## Adjusting shear strain between [001] and [110] to reach a target Fermi velocity for LiZn (Fd-3m)

We sought the shear strain between [001] and [110] at which the Fermi velocity of LiZn (Fd-3m) reaches 9.899 ×10⁵ m/s, within 0.004 ×10⁵ m/s, using PBE calculations in VASP 6.6.1. Runs are available at 0, +1.8, +3.6 and +5.4 % and at no other settings.

We began at 0 %, which yields 9.939 ×10⁵ m/s.

Since the first run was made at an extreme setting and the value obtained was too high, the remaining settings all lie on one side. Of these, +3.6 % is the next, and it gives 9.901 ×10⁵ m/s. This lies within the tolerance, and the search ends here.